This search covers 12 crystals that contain carbon and targets an estimated Vickers hardness of 5.1 GPa within 0.5 GPa. The estimated Vickers hardness is calculated for each candidate in turn, with PBE in CP2K.

From earlier calculations, the candidates have the following values of volume per atom.

\begin{tabular}{lr}
\hline
candidate & volume per atom (Å³) \\
\hline
Ge3C (P6\_3mc) & 17.92 \\
Si4GeC3 (P-43m) & 12.87 \\
Ge3C (P-4m2) & 17.76 \\
Ge3C (Pmn2\_1) & 17.70 \\
Ge7C (P-43m) & 20.80 \\
SiSn3C4 (P-43m) & 14.93 \\
Si4GeC (P3m1) & 17.46 \\
GeSn2C (P3m1) & 23.09 \\
SiC (zinc blende) & 10.47 \\
SiSnC2 (I-42d) & 13.22 \\
Si4Ge3C (P-43m) & 18.57 \\
Ge3C (R3m) & 18.04 \\
\hline
\end{tabular}

For crystals that contain carbon, earlier results suggest that the estimated Vickers hardness is mostly lower where the volume per atom is larger, and the search follows this trend. We start with Ge3C (P-4m2), which gives 9.3 GPa. The result is above the target. Next is Ge7C, with a larger volume per atom of 20.80 Å³, giving 7.3 GPa. To bring the value down, the search moves to a larger volume per atom and takes GeSn2C (23.09 Å³), which gives 5.2 GPa. This crystal is the one we were looking for, and the search ends here after three runs.